This section finds the biaxial strain in the (010) plane that gives Nb2Al3CuRu4 (Amm2) a density of 8.767 g/cm³, within 0.020 g/cm³. All runs used LDA as implemented in SIESTA 5.4.2. Only -1.6, -0.8, 0, +0.8 and +1.6 % are available as settings for the runs.

The first run, at -0.8 %, gives 8.851 g/cm³. It is known that stretching a crystal usually lowers its density. The result so far was too high, so the next setting was +0.8 %. This gave 8.700 g/cm³. From a straight line through the last two results, the target lies at about +0.09 %. At 0 %, the closest setting, the value is 8.774 g/cm³. The target was 8.767 g/cm³, and this result is within the tolerance. The search ended after three runs.

We list the runs in the table below. They appear in the order in which they were made.

| strain (%) | density (g/cm³) |
|---|---|
| -0.8 | 8.851 |
| 0.8 | 8.700 |
| 0 | 8.774 |